# A crystal with the wanted mean nearest-neighbour distance among crystals of four elements

Which of these 11 crystals of four elements has a mean nearest-neighbour distance of 2.40 Å, within 0.02 Å? The mean nearest-neighbour distance is calculated with MACE-MPA-0 in MACE, one candidate at a time. The candidates and their known values of mean atomic mass are listed below.

| candidate | structure | mean atomic mass (u) |
|---|---|---|
| HfTiV2O8 | P2 | 38.02 |
| La3ScAl2O9 | Cmmm | 43.98 |
| KNbSO2 | P4mm | 39.21 |
| GaInCuO4 | Imma | 44.58 |
| LiInAgPd | F-43m | 84.01 |
| NaScMn4As4 | C2/m | 58.74 |
| PdPt5Si5Ge | Pm | 107.91 |
| Ga6BiSbAs4 | Pmn2_1 | 87.40 |
| NaLiAg2O2 | C2/c | 46.28 |
| MgFe4NiO8 | R3m | 31.03 |
| BaSr2Hf3O9 | P4/mmm | 66.14 |

The choice is guided by earlier results for crystals of four elements, where the mean nearest-neighbour distance is mostly larger when the mean atomic mass is higher. Starting with HfTiV2O8, we get 1.92 Å. Since that is too low, we pick LiInAgPd, whose mean atomic mass is higher at 84.01 u. Its result is 2.81 Å. The last two results, joined by a straight line, point to a mean atomic mass near 62.82 u. Of the remaining crystals, BaSr2Hf3O9 fits best (66.14 u). Its result is 2.24 Å. We stopped here without finding a suitable crystal. Judging by the data collected and the rule that guided the choices, a mean atomic mass from 66.14 u to 84.01 u is what's needed. None of the candidates not yet computed sits in that window. The best we got was 2.24 Å, for BaSr2Hf3O9.